Using PBEsol in VASP, we calculate the bulk modulus of 8 crystals of space group P-62m one by one until a value of 74 GPa, within 6 GPa, is found. As a starting point, the table below gives the mean nearest-neighbour distance of each candidate, taken from earlier calculations.

```
candidate    mean nearest-neighbour distance (Å)
PdPtSi                                    2.4385
HfTiSi                                    2.6284
Mg6SeS5                                   2.5811
Zr3Al3Cu2Rh                               2.5900
Pd6Si2Ge                                  2.4660
NbPdSi                                    2.5013
TiNbSi                                    2.5610
CaAgAs                                    2.7973
```

Earlier results for crystals of space group P-62m show that those with a larger mean nearest-neighbour distance mostly have a lower bulk modulus. This tendency guides the choice among the candidates.

The search begins with TiNbSi. Its bulk modulus is 181 GPa. This is too high, so a crystal with a larger mean nearest-neighbour distance comes next: CaAgAs, whose mean nearest-neighbour distance is 2.7973 Å. It gives 70 GPa. With this result, the crystal sought has been found, after two runs in total.